Calculations with PBEsol in CP2K are made one candidate at a time to find which of 15 crystals of space group Im-3m has a mean nearest-neighbour distance of 2.67 Å, within 0.02 Å. The table below gives the known mean atomic mass of each candidate.

```
candidate     mean atomic mass (u)
AlNi4Ge3                     59.96
Zr4Ni7Ge6                    71.27
Cs4Cd3PbBr12                101.75
V3Sb7                       100.51
Zr4Co7Ge6                    71.37
W3Sb7                       140.38
Cs4CdPb3Br12                111.22
InNi4Ge3                     70.94
Al3Ni4Sn                     54.30
Al3Ni4Pt                     63.85
Mo3Sb7                      114.02
Zr4Ir7Ge6                   126.25
Zr4Pt7Ge6                   127.43
Ti4Co7Ge6                    61.16
Ta4Co7Ge6                    92.48
```

The choice of candidates follows a trend seen in earlier results for crystals of space group Im-3m, where a higher mean atomic mass mostly goes with a larger mean nearest-neighbour distance. The first candidate is Ti4Co7Ge6, with a calculated mean nearest-neighbour distance of 2.45 Å. Too low. Moving to a higher mean atomic mass, the next candidate is Ta4Co7Ge6 (92.48 u), with a result of 2.47 Å. This is below the target, so the next candidate has a higher mean atomic mass: Zr4Ir7Ge6, with a mean atomic mass of 126.25 u. It gives 2.63 Å. From a straight line through the last two results, the target corresponds to a mean atomic mass of about 134.69 u. The nearest candidate left is W3Sb7, with 140.38 u. It gives 2.83 Å. A linear estimate based on the last two results points to a mean atomic mass of about 129.08 u, and Zr4Pt7Ge6, the nearest remaining candidate at 127.43 u, yields 2.67 Å. The target of 2.67 Å is met by Zr4Pt7Ge6, at 2.67 Å. The search took five runs.